Finding the share of F replaced by H that gives NaF (rock salt) a chosen shear modulus

This example asks at which share of F replaced by H the shear modulus of NaF (rock salt) equals 34.2 GPa, to within 0.7 GPa. We answer it by calculations in UPET 0.3.1 with PET-MAD-S 1.6. Calculations are available only at the following settings: 0, 25, 50, 75 and 100 %.

Our starting point is 25 %, which gives 31.6 GPa. This lies below the target. To learn which way the value moves, we add a run at 50 %, and it gives 28.4 GPa. A linear estimate from the last two runs puts the target at about 5 %. The nearest setting we can use is 0 %, and it gives 34.1 GPa. This lies close enough to the target, and we stop here.